# Finding the biaxial strain in the (11-20) plane at which TaB2 (P6/mmm) reaches a set volume per atom

Problem: at which biaxial strain in the (11-20) plane does the volume per atom of TaB2 (P6/mmm) reach 8.890 Å³, within 0.020 Å³? Calculations with PBEsol in the unnamed plane-wave code answer this. Results can be obtained for -3, -2, -1 and 0 %, and for no other settings.

Run one is made at 0 % and gives 9.028 Å³. The value so far is too high. Since stretching a crystal usually gives it more volume, the next setting is -2 %, which gives 8.775 Å³. The straight line through the last two points meets the target near -1.1 %. Next, then, is -1 %, with 8.901 Å³. The search therefore ends here, after three runs, with a result close enough to 8.890 Å³.